**Finding the biaxial strain in the (001) plane that gives GaIn7As4P4 (Pmm2) a chosen density**

To find the biaxial strain in the (001) plane for which the density of GaIn7As4P4 (Pmm2) is 5.157 g/cm³ (within 0.005 g/cm³), I ran a series of PET-MAD-S 1.6 calculations in UPET. Only -0.8, 0, +0.8 and +1.6 % can be used as settings.

At 0 %, the first calculation yields 5.117 g/cm³.

At this point the result was too low. It is known that stretching a crystal usually lowers its density, so the next run used −0.8 % and gave 5.154 g/cm³.

This falls within the tolerance, which ends the search after two runs.